The task is to find, among 8 crystals of the Cu3Au type, one with a density of states near the Fermi level of 0.5 states/eV per atom, give or take 0.1 states/eV per atom. Candidates are calculated one by one with vdW-DF-cx in VASP. Earlier calculations already give the volume per atom of each candidate, as the table below shows.

| candidate | volume per atom (Å³) |
|---|---|
| Ti3Cu | 15.129 |
| Pt3Rh | 14.762 |
| ZrHg3 | 21.011 |
| ZrAl3 | 17.034 |
| Ti3Sn | 17.437 |
| LaIn3 | 26.242 |
| ZrIr3 | 15.353 |
| Ti3Au | 16.282 |

Previous results for crystals of the Cu3Au type suggest a useful rule: where the volume per atom is larger, the density of states near the Fermi level is mostly lower. The search makes use of this. Beginning with Pt3Rh, we obtain a density of states near the Fermi level of 1.8 states/eV per atom. Too high, so we turn to a larger volume per atom, choosing LaIn3 (26.242 Å³), which gives 0.5 states/eV per atom. This crystal is the one the search set out to find.